I searched 14 crystals that contain zirconium for a minimum direct gap of 5.3 eV, allowing 0.1 eV. The calculations were made with AM05 in SIESTA, one candidate after another. As a starting point, here are the mean nearest-neighbour distances of the candidates from earlier calculations.

| candidate | structure | mean nearest-neighbour distance (Å) |
|---|---|---|
| ZrPtGe | half-Heusler | 2.6582 |
| BaSrZr2O6 | P4/mmm | 2.2439 |
| ZrTi3O8 | P2 | 1.8873 |
| SrZrN2 | R-3m | 2.3567 |
| ZrHfO4 | I-4m2 | 2.0619 |
| NaZr2BiO6 | Fm-3m | 2.2268 |
| BaSr2Zr3O9 | P-3m1 | 2.2361 |
| ZrO2 | fluorite | 2.1982 |
| Mg2ZrGeO6 | R3 | 1.9682 |
| ZrSi3O8 | Fmm2 | 1.6526 |
| KCaZrBiO6 | F-43m | 2.2349 |
| Ba2ZrTiO6 | P4mm | 2.1391 |
| ZrGe2SnO6 | P4/mmm | 2.1947 |
| Ba2ZrHfO6 | P4/mmm | 2.2562 |

The search was guided by a trend seen in earlier results for crystals that contain zirconium, namely that a larger mean nearest-neighbour distance mostly comes with a smaller minimum direct gap. For Ba2ZrTiO6, the first candidate, the result was 2.4 eV. The result being too low, the next candidate was ZrSi3O8, which has a smaller mean nearest-neighbour distance (1.6526 Å). It gave 5.3 eV. This crystal is therefore the one sought, found after two runs.